The aim was to find the biaxial strain in the (11-20) plane for which AlIn2P3 (P3m1) has a maximum zone-centre phonon frequency without LO shift of 406.9 cm⁻¹, to a tolerance of 1.0 cm⁻¹. Calculations were carried out with PBE in VASP 6.6.1. Runs are available at -1, 0, +1 and +2 % and at no other settings.

At 0 %, the initial run gave a value of 416.2 cm⁻¹. As this exceeds the target and the direction of change was not yet known, we performed a further calculation at +1 %, which yielded 407.4 cm⁻¹. The result is within the tolerance, and no further runs were needed. In total the search took two runs.